Candidates come from a set of 10 crystals of space group Pm, and PBEsol calculations in Quantum ESPRESSO give the effective electron mass of each in turn until one reaches 0.29 mₑ, within 0.03 mₑ. Earlier calculations provide the following values of the band gap for the candidates.

| candidate | band gap (eV) |
|---|---|
| Sc3GaIn2N6 | 1.5 |
| BaTi2PbO6 | 1.9 |
| Ga6SbAsP4 | 0.4 |
| Mg2ZnCdSe4 | 1.3 |
| RbAuH2S2 | 1.1 |
| CsRbGe2I6 | 2.0 |
| ScAl2InN4 | 2.2 |
| CsRbGe2Cl6 | 3.6 |
| Zn2AlGa2InO8 | 1.5 |
| Sc2ZnSnN4 | 0.8 |

Among crystals of space group Pm, a larger band gap mostly goes with a larger effective electron mass, according to earlier results. The search uses this to choose among the candidates.

We start with Mg2ZnCdSe4, which gives 0.12 mₑ. The result lies below the target. We move to a larger band gap and take BaTi2PbO6 (1.9 eV), which yields 0.82 mₑ. To bring the result down toward the target, we choose a smaller band gap: Sc3GaIn2N6 with 1.5 eV, giving 0.30 mₑ. This crystal matches the target of 0.29 mₑ, so no further candidate is needed.